Find the thickness of a film with (11-20) faces at which Nb2MoCN2 (P-6m2) has a density of states near the Fermi level of 0.705 states/eV per atom, within 0.010 states/eV per atom. The runs use r2SCAN in VASP 6.6.1. The geometries come from an earlier relaxation with another method, PBE. Only the settings 4.4, 5.9, 7.4 and 8.9 Å can be used for runs.

Start at 7.4 Å: the result is 0.557 states/eV per atom. Too low. A single run does not tell the direction, so we try 5.9 Å as well and get 0.608 states/eV per atom.

Still short of the target in the right direction, we move further to 4.4 Å. It yields 0.709 states/eV per atom. This matches 0.705 states/eV per atom within the tolerance, which ends the search.